Calculations with PBEsol, performed with ABINIT, are used to establish at which biaxial strain in the (0001) plane the minimum direct gap of Al4C3 (R-3m) comes to 1.84 eV within 0.01 eV. Relaxation of the crystal structures had been carried out with PBE before the present calculations were made. The settings open to calculation are restricted to 0, +1.5, +3 and +4.5 %.

The starting point is 0 %, for which 1.93 eV is found.

The first run was made at the outermost setting available, and the value it gave lies above the target. Only settings on one side therefore remain, and the next run is made at +3 %, which gives 1.84 eV. The tolerance is thereby met, and no further runs are needed.